The task is to find, among 14 hafnium-doped crystals, a crystal with a substitution energy of −0.76 eV, give or take 0.10 eV. We compute the candidates one by one with PET-MAD-S 1.6 in UPET 0.3.1.

Earlier calculations give the distance to the site's neighbours of each candidate. They are listed below.

```
candidate,crystal structure,defect,mean distance to neighbours (Å)
ZrSiC2,P3m1,"Hf-doped, cell of 32 atoms",2.13
WMo7,Im-3m,"Hf-doped, cell of 32 atoms",2.79
TiNbAl2Ru4,R-3m,"Hf-doped, cell of 32 atoms",2.68
Au,bcc,"Hf-doped, cell of 32 atoms",2.84
Ta2W,P4/mmm,"Hf-doped, cell of 24 atoms",2.91
SrTi2PbO6,I4mm,"Hf-doped, cell of 30 atoms",2.03
KIn4,I4/mmm,"Hf-doped, cell of 25 atoms",3.86
Nb,bcc,"Hf-doped, cell of 32 atoms",2.94
Ta2W2CN3,Cmm2,"Hf-doped, cell of 32 atoms",2.26
Zr2CS,P6_3/mmc,"Hf-doped, cell of 32 atoms",2.29
TaMo,CsCl type,"Hf-doped, cell of 32 atoms",2.83
TiAl,P4/mmm,"Hf-doped, cell of 32 atoms",2.88
LiAg2Sn,Heusler,"Hf-doped, cell of 32 atoms",2.81
NbC,rock salt,"Hf-doped, cell of 32 atoms",2.27
```

In hafnium-doped crystals, a higher substitution energy mostly goes with a larger distance to the site's neighbours, according to earlier results. This guides the search.

The search begins with Hf-doped TiNbAl2Ru4. The result is −0.16 eV. This is too high, so we pick a crystal with a smaller distance to the site's neighbours: Hf-doped Zr2CS, at 2.29 Å. It gives 0.10 eV. Hf-doped Zr2CS goes the wrong way, against the rule of thumb. The distance to the site's neighbours alone does not decide the result. Since the result is too high, the next candidate has a smaller distance to the site's neighbours: Hf-doped SrTi2PbO6, at 2.03 Å, giving −0.76 eV. That matches −0.76 eV. The search ends after three runs.